### Finding the strain along [110] under uniaxial stress that gives Cr3Ge (Pm-3n) a chosen density

We want the strain along [110] under uniaxial stress that brings the density of Cr3Ge (Pm-3n) to 8.155 g/cm³, to within 0.006 g/cm³. Calculations with r2SCAN in the unnamed code are used to find it. Only the settings -3, -2, -1 and 0 % can be used for runs.

At 0 %, the first calculation gives 8.079 g/cm³.

So far the result is too low, and stretching a crystal usually lowers its density. The search therefore moves to −2 %, on the side that corrects this, and obtains 8.156 g/cm³. Since this is close enough to 8.155 g/cm³, within the tolerance, no further runs are needed. The search took two runs in total.